Ba2SrTi3O9 (Cmmm): finding the share of Ti replaced by Hf that gives the wanted lattice parameter c

This page records a search for the share of Ti replaced by Hf that brings the lattice parameter c of Ba2SrTi3O9 (Cmmm) to 4.04 Å (tolerance 0.01 Å), using PBEsol+U in SIESTA. The only settings available for runs are 0, 33.3, 66.7 and 100 %.

Starting at 0 %, I get 3.97 Å. The next run uses 33.3 % and gives 4.04 Å. I chose it because the first run, made at the extreme setting, gave a result that was too low, so only settings on one side were left. The target of 4.04 Å is met within the tolerance, and the search stops.